In this section, 13 crystals of three elements were searched for one with an effective hole mass of 0.72 mₑ to within 0.04 mₑ. The runs were made one after another with LDA in GPAW 26.7.0 with local orbitals. Before these calculations, the structures had been relaxed with a different method, rev-vdW-DF2. Values of the minimum direct gap, known for each candidate from earlier work, are given in the table below.

```
candidate,structure,minimum direct gap (eV)
W3MoS8,P-6m2,1.465
CdGeO2,Pnma,1.968
Ge4TeSe3,Pm,0.590
GeSnSe2,Pmn2_1,0.772
Mo4Te3Se5,Pm,0.861
PtSn4S10,P-3m1,1.314
CaZnBr4,P2/m,2.664
GeSnS2,Pmn2_1,1.101
W3MoTe8,P-6m2,0.858
Ge3SnSe4,Pm,0.750
W3MoSe8,P-6m2,1.224
MoTeSe,P6_3mc,1.205
Sn4TeSe3,Pm,0.667
```

Previous results had indicated that, among crystals of three elements, a larger minimum direct gap usually meant a larger effective hole mass, and candidates were chosen with this in view.

A first calculation, for Sn4TeSe3, gave an effective hole mass of 0.31 mₑ. This was too low, so a crystal with a larger minimum direct gap was taken next: GeSnS2, whose minimum direct gap was 1.101 eV. It gave 0.31 mₑ. Too low a value led to W3MoS8, whose minimum direct gap of 1.465 eV was larger. The calculation gave 0.70 mₑ. The crystal examined last was accordingly the one being looked for.